Finding the biaxial strain in the (010) plane at which Ca4GeN4 (P2_1/c) reaches a chosen in-plane stress

Calculations with PET-OMat-S in UPET are used to find out which biaxial strain in the (010) plane brings the in-plane stress of Ca4GeN4 (P2_1/c) to 4.498 GPa, to within 0.500 GPa. Calculations can only be carried out at the following settings: -3, -1.5, +1.5 and +3 %.

At +1.5 %, the first calculation gives 2.549 GPa. At this stage the value is too low. Since more stretching needs more tensile stress, the search moved to +3 %, and the calculation there gave 4.728 GPa. Since this lies within the tolerance, no further runs are needed.